The target is a formation energy of −3.3405 eV/atom, within 0.1000 eV/atom, among 15 crystals that contain zirconium. The formation energy is obtained for one candidate at a time from PBE calculations in VASP 6.6.1. The following table gives the mean atomic mass of every candidate, which is known in advance.

```
candidate   structure  mean atomic mass (u)
ZrTaNbSe6        P3m1                 93.21
ZrHfTi2O8         P-1                 41.12
ZrNbCu2          Pmma                 77.81
MgZrIr6Si4     P6/mmm                115.10
Zr2HfSnO8       I-42m                 50.64
Ba3ZrHf2O9      P-3m1                 66.95
K2ZrB2O6         R-3m                 26.09
Zr3NbN4        P4/mmm                 52.83
ZrTiPb2O6        Amm2                 64.95
ZrHfTi2Se8       Amm2                 83.10
Zr4Mn2C         Fd-3m                 69.54
ZrNbO2            P-6                 54.03
CaZrRu2O6         R32                 42.94
Ba3Zr2SnO9     P4/mmm                 57.14
MgZrO3           C2/m                 32.71
```

Earlier results for crystals that contain zirconium show that those with a higher mean atomic mass mostly have a higher formation energy. This guides the choice of candidates. A first calculation for ZrTaNbSe6 yields −0.5876 eV/atom. The result lies above the target. Moving to a lower mean atomic mass, the next candidate is ZrHfTi2O8, at 41.12 u, and it gives −3.2411 eV/atom. This crystal is therefore the one sought, and the search ends.